Calculations with r2SCAN in GPAW are carried out on 12 crystals of four elements, one at a time, to find one with a formation energy of -1.217 eV/atom, within 0.080 eV/atom. Each candidate is listed below together with its mean atomic mass, which is already known.

| candidate | structure | mean atomic mass (u) |
|---|---|---|
| Zr3WMo2N6 | P3m1 | 61 |
| HfNiPt2Si4 | Pm | 92 |
| Co2NiPtGe4 | Pm | 83 |
| ZrHfTiN3 | P2_1/m | 60 |
| Na2TiCrO6 | P4/mmm | 24 |
| YTaCu8Ag2 | R3m | 83 |
| LuYAl2O6 | R3 | 41 |
| AlGa2BAs4 | Cm | 60 |
| LuScB2S6 | R-3 | 43 |
| Sr2ZrHfP4 | P-1 | 71 |
| Zn3Pb3Te5Se | P3m1 | 128 |
| AlTlCdTe4 | I-4 | 122 |

In earlier results for crystals of four elements, those with a higher mean atomic mass have mostly shown a higher formation energy. The search makes use of this relation when selecting candidates.

Starting with Zn3Pb3Te5Se, the result obtained is -0.429 eV/atom. The target has been exceeded, which calls for a lower mean atomic mass. The next candidate is HfNiPt2Si4, with 92 u, and the result is -0.498 eV/atom. This is too high, so a crystal with a lower mean atomic mass is chosen next: Sr2ZrHfP4, with a mean atomic mass of 71 u. It gives -1.241 eV/atom. This is the crystal that was sought, and the search concludes here.